For Li3PO4 (Pmn2_1), we look for the biaxial strain in the (100) plane giving a band gap of 5.87 eV, accepting results within 0.01 eV. The calculations use PBE in VASP. The workflow supports runs at the following settings only: -1.5, -0.75, 0, +0.75 and +1.5 %.

Starting at 0 % gives a value of 5.92 eV. The result exceeds the target. To establish the direction, a further run is made at +1.5 %, returning 5.80 eV. Drawing a straight line through the two most recent points suggests about +0.62 %. The closest setting that can be used is +0.75 %, yielding 5.87 eV. With this value inside the tolerance, the workflow finishes.